To locate the biaxial strain in the (0001) plane that brings the mean nearest-neighbour distance of BAs (wurtzite) to 2.025 Å (tolerance 0.003 Å), we carried out a series of PBEsol calculations with VASP 6.6.1. Calculations are available only at the following settings: -2.4, -1.2, 0, +1.2 and +2.4 %.

The first run, at 0 %, gives 2.063 Å. It is known that stretching a crystal usually moves its atoms apart. As the value so far was too high, the search moved to -1.2 %, where the result was 2.045 Å.

Drawing a straight line through the two most recent runs gives an estimate of about -2.5 %. The nearest setting available is -2.4 %, which yields 2.026 Å. The result is within the tolerance, so no further runs were required.